To find where the in-plane stress of Ni2SiGe (P2_1/m) comes to 5.0 GPa, within 0.6 GPa, we vary the biaxial strain in the (001) plane and calculate each setting with r2SCAN in VASP. We can compute the crystal only at -2, -1, +1 and +2 %.

We start at -2 % and obtain -6.1 GPa.

The current value is too low. It is known that more stretching needs more tensile stress, so the search shifts to +1 % and finds 2.8 GPa.

A straight line through the last two runs reaches the target at about +1.7 %. The nearest available setting is +2 %, and it gives 5.4 GPa.

The value falls inside the tolerance around the target, which ends the search after three runs.